I searched 8 crystals that contain zirconium for an elastic constant C44 of 19 GPa, with a tolerance of 4 GPa, calculating one candidate at a time with PBE in the unnamed code. For each candidate, the volume per atom is known from earlier calculations and is shown below.

| candidate | structure | volume per atom (Å³) |
|---|---|---|
| ZrGeN2 | R-3m | 13.1 |
| ZrTiPb2O6 | I4mm | 14.6 |
| ZrTi2Pb3O9 | P-3m1 | 13.4 |
| Zr6CN3 | R3 | 14.7 |
| ZrTiC2 | P4/mmm | 11.7 |
| ZrNiF6 | Fm-3m | 16.5 |
| PbZrO3 | cubic perovskite | 14.7 |
| ZrZnF6 | Fm-3m | 16.9 |

I chose the next candidate using a trend from earlier results: for crystals that contain zirconium, a larger volume per atom mostly means a lower elastic constant C44.

The first run, on ZrTiC2, gives 158 GPa.

Since the value is too high, the next choice is ZrNiF6, whose volume per atom is larger at 16.5 Å³. The result is 18 GPa.

That matches 19 GPa, so this is the crystal I was after, found in two runs.